# A crystal of specified elastic constant C44 from crystals that contain aluminium

The 12 crystals that contain aluminium are searched for an elastic constant C44 of 80.63 GPa, within 5.00 GPa, by calculating one candidate at a time with PET-OMAD-S in UPET. Earlier calculations give the following values of formation energy for the candidates:

| candidate | formation energy (eV/atom) |
|---|---|
| AlGa2InP4 (P-42m) | -0.3770 |
| Al2GaAsN2 (I-4m2) | -0.5857 |
| Al2InPt (P-3m1) | -0.4265 |
| GaAlN2 (P-4m2) | -1.0414 |
| AlIn2Sb2N (I-4m2) | 0.1377 |
| AlRh2Mo (P4/mmm) | -0.6087 |
| Al2Cu5Pt (R-3m) | -0.2823 |
| Zr4AlCd (P-6m2) | -0.2107 |
| Al2Ga3Sb4As (R3m) | -0.1434 |
| Al2Cu (I4/mcm) | -0.1705 |
| Al2GaIn2As5 (R3m) | -0.2890 |
| Al4As3P (I-42m) | -0.4635 |

The choice is guided by earlier results for crystals that contain aluminium: where the formation energy is higher, the elastic constant C44 is mostly lower. Starting with Zr4AlCd gives 37.31 GPa. Since the value is too low, the search moves to a lower formation energy: Al4As3P (-0.4635 eV/atom), giving 49.12 GPa. The result is too low, so AlRh2Mo follows, with a lower formation energy of -0.6087 eV/atom. It yields 158.66 GPa. The result is too high, so Al2GaAsN2 follows, with a higher formation energy of -0.5857 eV/atom. It yields 82.30 GPa. This crystal meets the target 80.63 GPa within the tolerance and ends the search after four runs.